### A target density among crystals of space group P4/nmm that contain fluorine

The question is which of 9 crystals of space group P4/nmm that contain fluorine reaches a density of 6.0 g/cm³, to within 0.1 g/cm³. Each candidate is calculated in turn using PBEsol in VASP.

Below, the table lists the mean atomic mass of each candidate, which is already known.

| candidate | mean atomic mass (u) |
|---|---|
| SrClF | 47.4 |
| BaZnSbF | 85.9 |
| CaClF | 31.5 |
| AgPbSeF | 103.3 |
| EuCuTeF | 90.5 |
| BaMgPF | 52.9 |
| BaMgSbF | 75.6 |
| PbIF | 117.7 |
| BaMgAsF | 63.9 |

The choice was guided by earlier results for crystals of space group P4/nmm that contain fluorine, among which those with a higher mean atomic mass mostly also have a higher density.

1. Starting with BaMgAsF, the calculated density is 4.6 g/cm³.
2. Too low, so a crystal with a higher mean atomic mass is tried: EuCuTeF, at 90.5 u, which gives 7.6 g/cm³.
3. The last two results give a linear estimate of about 76.3 u for the mean atomic mass. Among the candidates left, BaMgSbF is closest with 75.6 u, and its result is 4.9 g/cm³.
4. A straight line through the last two results suggests a mean atomic mass near 81.7 u. Of those remaining, BaZnSbF (85.9 u) is closest, and it gives 6.0 g/cm³.

This crystal meets the target within the tolerance, which ended the search after four runs.